The goal is to find the strain along [001] under uniaxial stress at which the volume per atom for HfPtSi (half-Heusler) comes to 19.06 Å³, within 0.01 Å³. I ran PBE calculations in SIESTA 5.4.2 at several settings. Runs are limited to 0, +1, +2 and +3 %, and no other settings are available.

Starting at 0 %, the result is 18.96 Å³.

The current value is too low, and stretching a crystal usually gives it more volume. That makes +2 % the sensible next step. It gave 19.06 Å³.

This one is inside the tolerance, which ends the search.